The question here is at which strain along [001] under uniaxial stress the phonon-limited hole mobility at 300 K along the stress of CaSe (rock salt) reaches 34.1 cm²/(V s), within 0.5 cm²/(V s). I answered it with PBEsol calculations in Quantum ESPRESSO. Mobilities combine HSE06 bands (VASP) with GGA electron–phonon couplings (Quantum ESPRESSO). The calculations can only be done at 0, +1, +2 and +3 %.

A first run is made at 0 %. It gives 45.0 cm²/(V s). A value above the target at the end of the range leaves only one direction open. The run with +2 % comes next and gives 37.2 cm²/(V s).

I drew a straight line through the last two results. It meets the target at about +2.8 %. The nearest setting is +3 %, which gives 34.2 cm²/(V s). This value is close enough to 34.1 cm²/(V s). No further runs are needed.

The next table summarizes the runs. Each row is one run, in the order it was made.

```
strain (%)  phonon-limited hole mobility at 300 K along the stress (cm²/(V s))
0                                                                         45.0
2                                                                         37.2
3                                                                         34.2
```